Finding the pressure that gives Zr2TiVSi4 (Pmmm) a chosen mean nearest-neighbour distance

The aim here is a mean nearest-neighbour distance of 2.588 Å for Zr2TiVSi4 (Pmmm), to within 0.002 Å, by adjusting the pressure. Each trial is a calculation with PBE in GPAW. The calculations can only be carried out at a fixed set of settings, namely 0, 2.5, 5 and 7.5 GPa.

The search opens at 0 GPa, with a result of 2.599 Å.

The value so far is too high. Since pressure usually brings the atoms closer together, the next setting to try is 5 GPa, on the side this points to. It gives 2.576 Å.

Drawing a straight line through the two most recent results points to about 2.4 GPa. We take the closest setting, 2.5 GPa, and get 2.587 Å.

The target of 2.588 Å has now been reached closely enough, and the search finishes after three runs.